The pressure at which NbAlO4 (P2_1/c) reaches a chosen mean nearest-neighbour distance

The task is to find the pressure at which NbAlO4 (P2_1/c) has a mean nearest-neighbour distance of 1.887 Å, to within 0.001 Å. The mean nearest-neighbour distance is calculated with PBEsol in VASP. Calculations can only be carried out at the following settings: 0, 3, 6 and 9 GPa.

The search begins with a run at 0 GPa, which gives 1.916 Å.

The value so far is too high. Since pressure usually brings the atoms closer together, the next setting to try is 6 GPa, which gives 1.897 Å.

The linear estimate from the last two runs is about 9.2 GPa. The closest setting we can use is 9 GPa, and there the result is 1.887 Å.

That result is close enough to 1.887 Å, and the search stops after three runs.